NbReTe4 (P3m1): the pressure required for a given mean nearest-neighbour distance

It was to be found at which pressure the mean nearest-neighbour distance of NbReTe4 (P3m1) comes to 2.7509 Å, within 0.0010 Å. For this, calculations were run with rev-vdW-DF2 in VASP. The answer has to be looked for among 0, 1.5, 3 and 6 GPa, since runs are possible at these settings only.

The first run, at 0 GPa, gave 2.7592 Å. Because the result so far was too high and pressure usually brings the atoms closer together, 1.5 GPa was chosen next. It gave 2.7505 Å. The target of 2.7509 Å is met within the tolerance, so no further runs were needed.